In this exercise we look among 14 crystals of space group F-43m for one with a maximum zone-centre phonon frequency without LO shift of 236.37 cm⁻¹, within 10.00 cm⁻¹. The maximum zone-centre phonon frequency without LO shift is calculated for one candidate at a time with PET-OMat-S in UPET. The table below lists the volume per atom of every candidate, taken from earlier calculations.

| candidate | volume per atom (Å³) |
|---|---|
| Ni4GeS8 | 17.5 |
| TiIrWMo | 15.4 |
| Zr5SiN8 | 12.9 |
| Mg2AlTl | 22.7 |
| TiCu4Mo | 13.3 |
| TiNi4W | 12.3 |
| YMgInAu | 22.4 |
| ScTi4Ta | 18.7 |
| Cu2AgSn | 16.4 |
| AlNiAgPt | 14.5 |
| Mg2CdPb | 25.2 |
| TiNbCo4 | 12.4 |
| LuZrPt4 | 18.0 |
| MgScTlAg | 21.0 |

The choice of candidates is guided by earlier results for crystals of space group F-43m, in which a larger volume per atom mostly comes with a lower maximum zone-centre phonon frequency without LO shift.

The calculation for Mg2AlTl, our first candidate, yields 201.93 cm⁻¹. Too low. A crystal with a smaller volume per atom should bring us closer, so we try YMgInAu with 22.4 Å³, which gives 185.07 cm⁻¹. Contrary to the rule of thumb, YMgInAu takes us further from the target. Clearly the volume per atom does not decide everything, and the search goes on. Since we are below the target, the next candidate should have a smaller volume per atom. We choose MgScTlAg, whose volume per atom is 21.0 Å³, and get 194.82 cm⁻¹. A straight line through the last two results puts the target at a volume per atom of about 15.0 Å³. Nearest remaining: TiIrWMo (15.4 Å³), which gives 237.92 cm⁻¹. This crystal is therefore the one we were looking for, and the search ends here.